We searched among 10 crystals of space group F-43m for one with a Fermi velocity of 5.202 ×10⁵ m/s, within 0.200 ×10⁵ m/s, calculating the Fermi velocity with PBE in VASP for one candidate at a time. The candidates and their volume per atom, taken from earlier calculations, are summarised in the following table.

```
candidate  volume per atom (Å³)
LiPtRhBi                   17.0
MnNiPdGe                   13.8
Cu2PdSn                    15.3
In2NiAg                    18.7
AlNiWMo                    14.4
Ni2AuSn                    15.3
MnGaNiSn                   16.3
GaNiPtRe                   14.3
AlCoMo2                    14.1
FeCoNiPb                   14.3
```

The choice of candidates was guided by earlier results for crystals of space group F-43m, in which a larger volume per atom mostly goes together with a higher Fermi velocity.

The initial calculation, for GaNiPtRe, gives 2.437 ×10⁵ m/s.

This is below the target, so we turned to a crystal with a larger volume per atom, namely LiPtRhBi (17.0 Å³), which gives 2.678 ×10⁵ m/s.

As the value lies below the target, the search continued with In2NiAg, which has a larger volume per atom of 18.7 Å³ and gives 6.963 ×10⁵ m/s.

With the aim of reaching 5.202 ×10⁵ m/s, the search was guided by a rule that, together with the values computed so far, narrows the volume per atom of the wanted crystal to between 17.0 Å³ and 18.7 Å³. Since no candidate left untried has a volume per atom in this window, the search stops at this point. In three runs, the nearest value was 6.963 ×10⁵ m/s, found for In2NiAg.